Which of the crystals of 5 elements reaches the target density

Which of 10 crystals of 5 elements reaches a density of 7.210 g/cm³ within 0.100 g/cm³? We answer this by calculating each candidate in turn with SevenNet-0 in SevenNet 0.13.0. Each candidate comes with a known mean atomic mass, listed below.

| candidate | structure | mean atomic mass (u) |
|---|---|---|
| CaZrTiPbO6 | F-43m | 48.2 |
| MgZn2Cd3Se2S4 | P3m1 | 64.9 |
| LuTaSiGeO8 | I-4m2 | 48.7 |
| Ga2Cd4AgAuO8 | C2 | 63.9 |
| RbZn2BCl2O3 | R32 | 38.4 |
| ZrHf2Ti3Al2Ni | Pm | 78.3 |
| Zr6SnPbO8F12 | F-43m | 43.9 |
| Y2Al2GaInN6 | P1 | 41.7 |
| BaSrZrNbO6 | P4mm | 50.5 |
| KNaNbSbO6 | F-43m | 37.3 |

The choice follows a trend in earlier results for crystals of 5 elements: a higher mean atomic mass usually comes with a higher density.

We begin with CaZrTiPbO6, which gives 5.999 g/cm³. Since the value lies below the target, we choose a higher mean atomic mass and calculate Ga2Cd4AgAuO8 (63.9 u), which gives 6.745 g/cm³. From a linear estimate, the target lies at a mean atomic mass of about 73.7 u. Among the candidates left, ZrHf2Ti3Al2Ni is closest with 78.3 u, giving 7.160 g/cm³. That matches the target of 7.210 g/cm³, and the search stops after three runs.